I wanted to know at which biaxial strain in the (10-10) plane the density of TaNbC (P3m1) reaches 11.32 g/cm³, within 0.03 g/cm³. I answered this with calculations using PBEsol in VASP. My runs can be set up at 0, +1.5, +3 and +4.5 % and nowhere else.

A first calculation at 0 % gives 11.53 g/cm³. The current value is too high. From physics, stretching a crystal usually lowers its density. The next setting is therefore +3 %, and there the value is 11.14 g/cm³. A straight line through the two latest runs points to about +1.6 %. The nearest available setting is +1.5 %, where I obtained 11.32 g/cm³. I accepted this value, since it lies within the tolerance, and made no further runs.